### Maximum zone-centre phonon frequency without LO shift of SiO2 (rutile) as a function of biaxial strain in the (001) plane

At which biaxial strain in the (001) plane does the maximum zone-centre phonon frequency without LO shift of SiO2 (rutile) reach 889 cm⁻¹, within 3 cm⁻¹? Calculations with PBE in CP2K 2026.2 answer this. Values are available at -2, -1, 0, +1 and +2 %. Other settings have no entries.

Run 1 is at -1 %. The result is 922 cm⁻¹.

Too high. A single run gives no direction, so we try -2 %. The result is 943 cm⁻¹.

Drawing a straight line through the last two results puts the target near +0.6 %. The closest setting we can use is +1 %. The result is 888 cm⁻¹.

The target is met within the tolerance. The search ends after three runs.